We look among 11 crystals of three elements for one with a band gap of 2.392 eV, within 0.200 eV. The band gap is calculated with PW91 in FLEUR MaX-R8.1, one candidate after another. The atomic positions and cell shapes had already been relaxed with PBEsol before the present calculations. The table below gives the mean atomic mass of each candidate, which is known beforehand.

\begin{tabular}{lrr}
\hline
candidate & structure & mean atomic mass (u) \\
\hline
YAlO3 & Imma & 32.8 \\
GdAl3Au & I4mm & 87.0 \\
CaCuO2 & P4/mmm & 33.9 \\
TaWC2 & Pmm2 & 97.2 \\
YAgF4 & R-3m & 45.5 \\
Na3In2F5 & I4/mmm & 39.4 \\
YAlO3 & R-3c & 32.8 \\
CuScO2 & P6\_3/mmc & 35.1 \\
Ga2InAs3 & P3m1 & 79.8 \\
Nb2SnS & Imm2 & 84.1 \\
MgGeN2 & P3m1 & 31.2 \\
\hline
\end{tabular}

Among crystals of three elements, a higher mean atomic mass mostly goes with a smaller band gap, as earlier results show. This tells us which candidates to try first.

We begin with Ga2InAs3, whose band gap comes out at 0.000 eV. Too low. Following the rule of thumb, we move to a lower mean atomic mass and calculate YAgF4 (45.5 u), which gives 2.329 eV. This is close enough to the target of 2.392 eV, so this is the crystal we set out to find.